This section searches 10 crystals of space group Cm for one whose effective electron mass is 0.339 mₑ, within 0.020 mₑ. Each candidate is calculated in turn with r2SCAN+D3(BJ) in the unnamed code.

The following table lists the minimum direct gap of each candidate, taken from earlier calculations.

```
candidate      minimum direct gap (eV)
AlGa2Tl3Se3S3                     0.56
Bi4TeSe5                          0.56
Sn3Se5S                           1.08
GaIn5Se6                          0.88
GeSn2Se5S                         0.79
WMoTe2S2                          1.09
In4AsP3                           0.82
NaZr2HO5                          3.75
AlGa2In3P6                        1.55
Ga3In3Te4Se2                      0.90
```

Earlier results for crystals of space group Cm show that those with a larger minimum direct gap mostly have a larger effective electron mass. This guides the choice of the next candidate. The search starts with WMoTe2S2, which gives an effective electron mass of 0.544 mₑ. This is too high, so a crystal with a smaller minimum direct gap is next: Bi4TeSe5, whose minimum direct gap is 0.56 eV. It gives 0.148 mₑ. The last two results, joined by a straight line, point to a minimum direct gap of about 0.82 eV. Running In4AsP3 (0.82 eV), the nearest remaining, gives 0.061 mₑ. The result for In4AsP3 moved away from the target, against the rule of thumb, so the minimum direct gap is not all that counts. The search continues. With the value too low, a candidate with a larger minimum direct gap follows. Sn3Se5S, whose minimum direct gap is 1.08 eV, gives 0.343 mₑ. With this, the search has found the crystal it was looking for after four runs.